Which of 8 films that contain cadmium has an electron affinity of 4.605 eV, within 0.040 eV? We calculate the electron affinity one candidate at a time with PBE in CP2K. We took structures that had already been relaxed with LDA. Earlier work has given us the band gap for all candidates, shown in the following table.

| candidate | crystal structure | film | band gap (eV) |
|---|---|---|---|
| MgCd3O4(110) | – | 14 Å, Mg at the surface | 0.5 |
| CdHgTeS(11-20) | P3m1 | 8.7 Å | 1.2 |
| CdO(110) | – | 14 Å, Cd at the surface | 0.3 |
| Zn3Cd2Se2S3(11-20) | R3m | 7.9 Å | 2.1 |
| Cd3Te2Se(11-20) | P3m1 | 6.7 Å | 1.7 |
| ZnCdTeSe(11-20) | R3m | 12.7 Å | 1.2 |
| CdSnTe2(11-20) | R-3m | 4.3 Å | 0.8 |
| Cd5Te4S(11-20) | R3m | 6.7 Å | 1.7 |

In earlier results for films that contain cadmium, band gap and electron affinity mostly move in opposite directions: a larger band gap tends to mean a smaller electron affinity. The search begins with CdSnTe2(11-20), which gives 4.028 eV. Too low. We move to CdO(110), whose band gap is smaller at 0.3 eV, and get 5.343 eV. Drawing a straight line through the two latest results suggests a band gap of about 0.6 eV. The closest remaining candidate is MgCd3O4(110) (0.5 eV), which gives 4.614 eV. That meets the target of 4.605 eV, and this crystal is the one we were after.